The task is to find the strain along [0001] under uniaxial stress at which AlN (wurtzite) has a uniaxial stress of 5.3 GPa, within 0.5 GPa. I use PET-OMat-S in UPET 0.3.1 for the calculations. Keep in mind that the calculations cover just -1.6, -0.8, +0.8 and +1.6 %. Values in between were not computed.

I begin with −0.8 %, which yields −2.7 GPa. With the value too low, I look at what we know: more stretching needs more tensile stress. This points me to +0.8 %, and that run gives 2.6 GPa. Drawing a straight line through the last two results, I expect the target near +1.62 %. I run the closest available setting, +1.6 %, and get 5.3 GPa. That is within the tolerance, which ends the search.